This section looks for the share of Cd replaced by Mg at which the mean nearest-neighbour distance of CdSe (zinc blende) comes to 2.6142 Å (to within 0.0070 Å). The calculations use PBEsol in the unnamed code. Runs are possible at 0, 25, 50, 75 and 100 % and at no other settings.

At 50 %, the starting point, the result is 2.5867 Å. This is below the target. With only one result, the direction is not yet known, so a second run at 100 % is needed. It yields 2.5708 Å.

The last step led away from the target, so we change direction and run at 25 %. The result is 2.5962 Å. That was a move in the right direction, though not a large enough one. Going further, to 0 %, gives 2.6334 Å. Since 0 % and 25 % are adjacent settings whose results lie on opposite sides of 2.6142 Å, and neither is close enough, no setting satisfies the tolerance. The best available is 25 %, which gives 2.5962 Å. Linear interpolation suggests the target would lie at about 13 %.